The question here is at which biaxial strain in its plane the band gap of Mo4Se7S (single layer) reaches 1.397 eV, within 0.009 eV. Calculations with PBEsol in VASP are used to answer it. The available settings are limited to -1, 0, +1 and +2 %, and no runs are possible between or beyond them.

The first run, at 0 %, gives 1.570 eV. Since the result is too high and the direction is not known from a single run, we try -1 %. This gives 1.577 eV. The result moved away from the target. The next run therefore goes to the other side, at +1 %, and gives 1.491 eV. The last step went the right way but not far enough, so the next run is at +2 %, further on. It gives 1.397 eV. This is within the tolerance, so the search ends here after four runs.